### Selection from crystals that contain germanium by longitudinal speed of sound

Using PBE in CP2K 2026.2, we calculate the longitudinal speed of sound of 10 crystals that contain germanium in sequence until one reaches 6.23 km/s within 0.20 km/s. Earlier calculations give the mean nearest-neighbour distance of each candidate:

```
candidate	mean nearest-neighbour distance (Å)
Zn2Ge2As3P (C2)	2.4259
Ge3Se2S (I4/mmm)	2.7558
ZrTaGe2 (Pmmm)	2.7169
TiGeO4 (F-43m)	1.7636
CsGeI2Cl (Pmmm)	3.0970
NiRuGe2 (P2_1)	2.4535
SiGe3 (P-4m2)	2.4524
Ge3N4 (Fd-3m)	1.9578
Si2GeO6 (C2)	1.6479
SiGe3Pb2 (Cm)	2.5478
```

Guided by earlier results for crystals that contain germanium, in which the longitudinal speed of sound is mostly lower where the mean nearest-neighbour distance is larger, the search proceeds accordingly.

1. The search begins with Ge3Se2S. Its calculated longitudinal speed of sound is 4.62 km/s.
2. Too low: the next candidate needs a smaller mean nearest-neighbour distance. Zn2Ge2As3P, at 2.4259 Å, yields 4.78 km/s.
3. This is too low, so a crystal with a smaller mean nearest-neighbour distance follows: Ge3N4, with 1.9578 Å. It gives 8.08 km/s.

The search ends without a match. The results so far and the guiding rule place the wanted crystal at a mean nearest-neighbour distance between 1.9578 Å and 2.4259 Å, yet no untried candidate lies in that interval. The closest result, 4.78 km/s, belongs to Zn2Ge2As3P.